The question here is which of 9 crystals that contain germanium has a band gap of 0.46 eV, to within 0.03 eV. We calculate the band gap for one candidate at a time with SCAN in VASP. The crystal structures were relaxed beforehand with PBEsol. For every candidate, the mean atomic mass is known in advance and is listed below.

```
candidate   structure  mean atomic mass (u)
Fe4Si3Ge           R3                    48
V4Co4Si3Ge      P-43m                    50
Na2HgGeO4        Pmm2                    48
Li8GeO6        P6_3cm                    15
SiGe             R-3m                    50
NiPdGe2        Pmn2_1                    78
Ir2SiGe        Pmn2_1                   121
SiGe4            Imma                    64
GePb2C            R3m                   125
```

In earlier work on crystals that contain germanium, the band gap has generally been smaller where the mean atomic mass is higher, so we pick candidates with that in mind.

Starting with NiPdGe2, the result is 0.00 eV.

Since the value is too low, a crystal with a lower mean atomic mass comes next. That is SiGe4, at 64 u, and it yields 0.45 eV.

The result meets the target of 0.46 eV, so this is the crystal we wanted.